## Setting the volume per atom of BaMgTe2O7 (Ama2) by varying the strain along [100] under uniaxial stress

We ask at which strain along [100] under uniaxial stress the volume per atom of BaMgTe2O7 (Ama2) reaches 14.871 Å³, within 0.020 Å³. We answer this with PBE calculations in GPAW. Calculations are available only at -3, -1.5, 0, +1.5 and +3 %.

The initial setting is 0 %. It yields 14.689 Å³. The result to date is too low. The next step follows from the fact that stretching a crystal usually gives it more volume. Setting +1.5 % gives 14.775 Å³.

The last two runs define a straight line. This line meets the target at about +3.2 %. We use +3 %, the nearest available setting, and obtain 14.861 Å³. This agrees with the target within the tolerance, and the search ends.